A target band gap among crystals that contain scandium

This search covers 13 crystals that contain scandium. The goal is a band gap of 2.853 eV, within 0.200 eV. Each candidate is calculated in turn with LDA in GPAW 26.7.0. The crystal structures were relaxed with PBEsol before these calculations. The table below gives the known mean atomic mass of every candidate.

\begin{tabular}{lrr}
\hline
candidate & structure & mean atomic mass (u) \\
\hline
YScGaN3 & P3m1 & 40.9 \\
Sc4HgPb & P-6m2 & 97.9 \\
ScZrHf2Si2Ge2 & Pm & 86.8 \\
ScAl3N4 & P3m1 & 22.7 \\
ScAl2InO6 & P-3m1 & 31.0 \\
ScAlO3 & R32 & 24.0 \\
ScBO3 & R-3c & 20.8 \\
ScTaGe2O6 & Pmm2 & 46.7 \\
ScGaO3 & R3c & 32.5 \\
ScNi2Ge2 & I4/mmm & 61.5 \\
Sc3AlInN5 & P2/m & 34.7 \\
ScGa3In2N6 & Pm & 47.3 \\
Sc3In2N5 & R-3m & 43.5 \\
\hline
\end{tabular}

The choice of candidate relies on earlier results for crystals that contain scandium. In those results, the band gap is mostly smaller where the mean atomic mass is higher.

Candidate one is ScTaGe2O6. Its calculated band gap is 1.583 eV. The value falls short of the target. The search moves to a lower mean atomic mass. ScAl2InO6 has 31.0 u and gives 2.913 eV. This crystal meets the target. No further candidates were checked.